Problem: find one of 14 crystals that contain bismuth with a minimum direct gap of 2.77 eV, allowing 0.10 eV. Calculations use WC in GPAW, one candidate at a time. Structural relaxation was carried out separately, with PBE, prior to these calculations. Each candidate's mean atomic mass, known in advance, is given below.

```
candidate,mean atomic mass (u)
TlBiTe2 (R-3m),167
Ge2Bi2Te4S (Cm),123
LiBiO2 (P6_3/mmc),62
KTaAlBiO6 (P4mm),55
Na2Pb6BiSbO12 (R-3),82
TiZnBi2O6 (Amm2),63
NbPb2BiO6 (Amm2),81
TaSn2BiO6 (Fm-3m),72
TaBiO4 (P-4m2),76
K2AgBi (Cmcm),99
Ba2TaBiO6 (Fm-3m),76
BiSbTe2Se (Cm),133
Ca4BiAsO (I4mm),66
NaBiO2 (P6_3/mmc),66
```

Earlier results for crystals that contain bismuth show that those with a higher mean atomic mass mostly have a smaller minimum direct gap. This guides the choice of the next candidate. The first run concerns LiBiO2 and gives 2.21 eV. The result is below target, so a lower mean atomic mass is called for. KTaAlBiO6 has 55 u and comes out at 2.82 eV. Since this agrees with the target 2.77 eV, the crystal sought has been found.